For MnCo2 (CdI2 type), we searched for the strain along [1-100] under uniaxial stress yielding a volume per atom of 10.30 Å³ within 0.02 Å³, with each run calculated at the PET-OMat-S level in UPET 0.3.1. Runs can be carried out only at -1, 0, +1 and +2 %, with no intermediate settings.

At 0 %, the initial run returns 10.23 Å³. It is known that stretching a crystal usually gives it more volume. As the value reached so far is too low, the search moves to the side this points to, where +2 % gives 10.84 Å³. Because the target lies between the values found at 0 % and +2 %, a run at +1 %, between these settings, followed and gave 10.29 Å³. This value is within the tolerance, so the search ends after three runs.